### Finding the biaxial strain in the (001) plane at which Ba2HfSe2S2 (I4/mmm) reaches a wanted volume per atom

We look for the biaxial strain in the (001) plane at which Ba2HfSe2S2 (I4/mmm) has a volume per atom of 28.8 Å³ (to within 0.1 Å³), using PET-OMat-S in UPET. Runs can be performed at -1.2, 0, +1.2 and +2.4 %, but not at any intermediate setting.

We start at 0 %, which gives 29.3 Å³. So far the value is too high. We know that stretching a crystal usually gives it more volume, so the search continues with −1.2 % and obtains 28.8 Å³. This lies within the tolerance, which completes the search.